# Finding the biaxial strain in the (100) plane that gives Mg2SiSnN4 (I-4) a chosen minimum direct gap

The goal here is to find the biaxial strain in the (100) plane at which Mg2SiSnN4 (I-4) has a minimum direct gap of 2.457 eV, within 0.007 eV. We answer this with PBEsol, using VASP 6.6.1. Keep in mind that the settings are fixed in advance. Only -3, -1.5, 0, +1.5 and +3 % can be used.

The search begins with a run at 0 %, which gives 2.415 eV. We are below the target, but one run cannot tell us the direction. A second run at -1.5 % gives 2.438 eV. A linear estimate from the last two runs puts the target near -2.7 %. The nearest setting we can use is -3 %. It gives 2.455 eV. With this result close enough to 2.457 eV, the search ends after three runs.